# Screening crystals of space group P-6m2 that contain silver for their transverse speed of sound

Which of 15 crystals of space group P-6m2 that contain silver has a transverse speed of sound of 1.92 km/s, within 0.05 km/s? To find out, the transverse speed of sound is calculated with MACE-MPA-0 in MACE for one candidate at a time. The table below gives the mean atomic mass of each candidate, which is known beforehand.

<table>
<tr><th>candidate</th><th>mean atomic mass (u)</th></tr>
<tr><td>InAg6Sn</td><td>110</td></tr>
<tr><td>Ag3Au3Sn2</td><td>144</td></tr>
<tr><td>NiAgIr6</td><td>165</td></tr>
<tr><td>CoAg3</td><td>96</td></tr>
<tr><td>Cu3Ag3Sn2</td><td>94</td></tr>
<tr><td>AlGaAg2O4</td><td>47</td></tr>
<tr><td>AgSn3</td><td>116</td></tr>
<tr><td>In2Ni3Ag</td><td>86</td></tr>
<tr><td>Ag3Pd3Sn2</td><td>110</td></tr>
<tr><td>InAgSb2</td><td>117</td></tr>
<tr><td>ScZrAg6</td><td>98</td></tr>
<tr><td>InNi2Ag</td><td>85</td></tr>
<tr><td>AgAu2Sn3</td><td>143</td></tr>
<tr><td>Ni3Ag3Sn2</td><td>92</td></tr>
<tr><td>NiAg9</td><td>103</td></tr>
</table>

Earlier results for crystals of space group P-6m2 that contain silver show that those with a higher mean atomic mass mostly have a lower transverse speed of sound. We use this to guide the choice among the candidates. We begin with AgAu2Sn3, whose transverse speed of sound comes out at 1.12 km/s. To raise the value, the next candidate is NiAg9, with a lower mean atomic mass, namely 103 u. Its result is 1.73 km/s. From a straight line through the two latest results, the target should be near a mean atomic mass of 91 u. The nearest candidate left is Ni3Ag3Sn2, at 92 u, with a result of 1.81 km/s. A linear estimate based on the last two points places the target at a mean atomic mass of roughly 77 u. We therefore calculate InNi2Ag, whose mean atomic mass of 85 u is closest, and obtain 1.91 km/s. Since the result falls within the tolerance, the search ends with this crystal.